Among 8 films with (100) faces that contain selenium, I searched for a surface energy of 0.515 J/m² within 0.007 J/m², running LDA in CP2K 2026.2 for one candidate at a time. The mean nearest-neighbour distance of each candidate is known from earlier calculations:

| candidate | crystal structure | film | mean nearest-neighbour distance (Å) |
|---|---|---|---|
| ScBSe3(100) | I-4m2 | 7.2 Å | 2.19 |
| GaInSeS(100) | Pmn2_1 | 7.7 Å | 2.38 |
| Sn2SeS(100) | Pmn2_1 | 8.2 Å | 2.59 |
| ZnCd4Se2S3(100) | Imm2 | 4.1 Å | 2.39 |
| Sn2TeSe(100) | C2/m | 7.1 Å | 2.85 |
| CuSe2(100) | Pnnm | 7.5 Å | 2.36 |
| Sc2GeTe2Se2(100) | Imm2 | 5.6 Å | 2.58 |
| Sc2GeTe3Se(100) | Imm2 | 8.6 Å | 2.66 |

In films with (100) faces that contain selenium, the mean nearest-neighbour distance and surface energy have mostly moved in opposite directions in earlier results: a larger mean nearest-neighbour distance, a lower surface energy. That is used to pick the next candidate.

I started with Sn2TeSe(100). Result: 0.488 J/m². Too low. Moving to a smaller mean nearest-neighbour distance, I ran Sc2GeTe3Se(100) (mean nearest-neighbour distance 2.66 Å) and got 0.376 J/m². For Sc2GeTe3Se(100) the value moved away from the target. The tendency with mean nearest-neighbour distance does not hold here. Since the value is too low, a smaller mean nearest-neighbour distance is needed. ZnCd4Se2S3(100), with 2.39 Å, gives 0.421 J/m². Below target, so the next candidate has a smaller mean nearest-neighbour distance: ScBSe3(100) at 2.19 Å. It gives 0.520 J/m². That is close enough to 0.515 J/m² to be within the tolerance, so this crystal is the one sought.